The goal is the biaxial strain in the (001) plane at which W2MoSi5Ge (Cm) has a volume per atom of 14.3 Å³, to within 0.1 Å³. Each run uses PET-OMAD-S in UPET. The choice of setting is limited to 0, +1, +2 and +3 %.

At +2 %, the result is 14.0 Å³. So far the result is too low. We know that stretching a crystal usually gives it more volume. That points to +3 %, which gives 14.3 Å³. That is within the tolerance, so no further run is needed. Total: two runs.